**Which of the films that contain silicon has the wanted ionisation energy**

The task is to find, among 9 films that contain silicon, a crystal with an ionisation energy of 4.5 eV, to within 0.1 eV. Each candidate is calculated separately with PBEsol in VASP.

Earlier calculations give the band gap for every candidate. These values are collected in the following table.

| candidate | crystal structure | film | band gap (eV) |
|---|---|---|---|
| MgSiAs2(11-20) | P3m1 | 4.0 Å | 1.318 |
| SiGeSn2O8(010) | Cmm2 | 9.6 Å | 0.751 |
| BaMgSi(100) | P4/nmm | 4.6 Å | 0.378 |
| TiSiGeC(11-20) | P3m1 | 7.3 Å | 0.355 |
| SiGe4Sn(010) | Imm2 | 8.2 Å, H-capped | 0.760 |
| Si2GeSnC2(100) | I-4m2 | 3.5 Å | 0.211 |
| TaSi2C3(11-20) | P3m1 | 6.3 Å | 0.217 |
| TiSiC2(11-20) | P6_3mc | 8.1 Å | 0.612 |
| LiInSi2O6(001) | C2/c | 10.1 Å | 1.649 |

Earlier results for films that contain silicon show that those with a larger band gap mostly have a higher ionisation energy. This guides the choice of the next candidate.

We start with SiGeSn2O8(010) and obtain an ionisation energy of 7.2 eV.

We need a lower value and therefore a smaller band gap. The next candidate, Si2GeSnC2(100) (0.211 eV), yields 3.8 eV.

Drawing a straight line through the last two results gives a band gap of about 0.322 eV for the target. Next, then, is TiSiGeC(11-20) (0.355 eV), with 4.5 eV.

This crystal is the one that was looked for, and the search ends.